## Point defects in crystals that contain tin with a prescribed maximum gap near the Fermi level

Search among 11 point defects in crystals that contain tin for a maximum gap near the Fermi level of 0.34 eV, within 0.08 eV. Each candidate is calculated separately with r2SCAN, using VASP. The following table lists the distance to the site's neighbours of each candidate, known from earlier calculations.

```
candidate   crystal structure                      defect  mean distance to neighbours (Å)
WSnO4                   P2_13  Ga-doped, cell of 24 atoms                             1.93
ZrSiGeSnO8                 Pm                     6.25% N                             2.00
Si4GeSn                  P3m1                     4.17% P                             2.49
ZnSnP2                  I-42d  Mo-doped, cell of 40 atoms                             2.38
SiSn6O8                 F-43m  Pb-doped, cell of 30 atoms                             2.23
GeSnTeS                   R3m                     14.3% P                             2.80
SrSnO3                   Imma  Ge-doped, cell of 30 atoms                             1.94
SnC7                    P-43m  Al-doped, cell of 32 atoms                             1.82
SnPbTeSe                  R3m                    14.3% Cl                             3.23
SnS2                 I4_1/amd  Ta-doped, cell of 24 atoms                             2.48
Mg2Sn3O8               P6_3mc  Zn-doped, cell of 26 atoms                             2.03
```

Among point defects in crystals that contain tin, a larger distance to the site's neighbours has mostly gone with a smaller maximum gap near the Fermi level in earlier results. The search uses this as a guide.

The first candidate is Ta-doped SnS2. Its maximum gap near the Fermi level comes out at 0.80 eV.

Since the value exceeds the target, we move to a larger distance to the site's neighbours and take GeSnTeS with 14.3% P, whose distance to the site's neighbours is 2.80 Å. The result is 0.30 eV.

With 0.30 eV, GeSnTeS with 14.3% P fulfils the condition after two runs.